The aim was to find the share of Cl replaced by H at which the maximum zone-centre vibration frequency of NaCl (rock salt) reached 293.5 cm⁻¹, within 50.0 cm⁻¹. Calculations with PBEsol in VASP 6.6.1 were used. Runs were possible only at 0, 25, 50, 75 and 100 %.

A first calculation at 25 % returned 438.9 cm⁻¹.

Since the result was too high and the direction was not yet known, a run at 75 % was added. It returned 661.2 cm⁻¹.

The direction was wrong, so the search turned to 0 %, which gave 185.8 cm⁻¹.

The search ended without a match. Neighbouring settings 0 % and 25 % bracketed 293.5 cm⁻¹, yet both missed the tolerance. 0 % came nearest with 185.8 cm⁻¹, and a straight line between the two results crossed the target near 11 %.